## A search of crystals that contain lutetium for a prescribed band gap

The question is which of 11 crystals that contain lutetium has a band gap of 0.963 eV, within 0.100 eV. The band gap is calculated for one candidate at a time with r2SCAN+D3(BJ) in the unnamed code. The table below gives the known mean atomic mass of every candidate.

| candidate | mean atomic mass (u) |
|---|---|
| LuSbO4 (I4_1/a) | 60.1 |
| LaLuO3 (P-6m2) | 72.4 |
| Lu2Si2O7 (P2_1/m) | 47.1 |
| Lu4TeSeC2 (R3m) | 116.3 |
| LuBiS2O (P4/nmm) | 92.8 |
| Lu2Zr2O7 (Fd-3m) | 58.6 |
| Lu3InN4 (C2/m) | 87.0 |
| Lu2O3 (R-3) | 79.6 |
| LuInCu2O4 (P-3m1) | 60.1 |
| Lu2O3 (Ia-3) | 79.6 |
| LuYIn2O6 (Imm2) | 59.0 |

In earlier results for crystals that contain lutetium, the mean atomic mass and the band gap mostly move in opposite directions, a higher mean atomic mass corresponding to a smaller band gap. This trend directs the search.

The search begins with Lu2Zr2O7. Its band gap is 2.798 eV. Being above the target, the result points to a crystal with a higher mean atomic mass. For Lu2O3 (Ia-3), with 79.6 u, the calculation gives 4.114 eV. The rule of thumb fails for Lu2O3 (Ia-3), whose result moved away from the target. Factors other than the mean atomic mass evidently contribute, and further candidates are examined. Being above the target, the result points to a crystal with a higher mean atomic mass. For Lu4TeSeC2, with 116.3 u, the calculation gives 0.312 eV. Being below the target, the result points to a crystal with a lower mean atomic mass. For LuBiS2O, with 92.8 u, the calculation gives 1.003 eV. With this result the search among the crystals is complete, after four runs.